Take KLaZr2O6 (P4/mmm). Which pressure gives it a volume per atom of 14.202 Å³, to within 0.040 Å³? We'll find out by running PBE in SIESTA 5.4.2. Runs are possible at 0, 2.5, 5 and 10 GPa. That's the full list.

Start with 0 GPa. It comes out at 14.430 Å³. So far the value is too high. We know that pressure lowers the volume per atom. So the next setting is 2.5 GPa. It gives 14.207 Å³. That is inside the tolerance. We end the search after two runs.